Which of 8 films with (010) faces reaches a maximum atomic spin moment of 0.8 μB, within 0.1 μB? To answer this, I computed the maximum atomic spin moment of one candidate at a time with PBEsol in CP2K 2026.2. From earlier calculations, I compiled the density of states near the Fermi level of all candidates, as listed below.

```
candidate,crystal structure,film,DOS within 0.2 eV of the Fermi level (states/eV per atom)
NiCuRu(010),Imm2,9.0 Å,1.3
La2Ni2SiC3(010),–,"9 Å, Si at the surface",0.6
Al3CoNiPt(010),Amm2,6.2 Å,0.5
Ti3CrCN3(010),Cm,4.5 Å,0.5
Hf2VCN2(010),Imm2,6.6 Å,0.3
VW2Si6(010),Immm,3.9 Å,1.1
CrPbO4(010),Cmmm,6.7 Å,0.4
Ti2CrN3(010),Immm,8.3 Å,0.3
```

Earlier results for films with (010) faces show that those with a higher density of states near the Fermi level mostly have a smaller maximum atomic spin moment. I used this trend to guide the choice of candidates. The first candidate was CrPbO4(010), for which I obtained a maximum atomic spin moment of 2.2 μB. The value exceeds the target. I therefore chose a candidate with a higher density of states near the Fermi level, namely VW2Si6(010) (1.1 states/eV per atom), and obtained 1.1 μB. A straight line through the last two results puts the target at a density of states near the Fermi level of about 1.3 states/eV per atom. Of the remaining candidates, NiCuRu(010) comes closest, at 1.3 states/eV per atom, and it gave 0.8 μB. This matches the target of 0.8 μB within the tolerance, so the search ended here after three runs.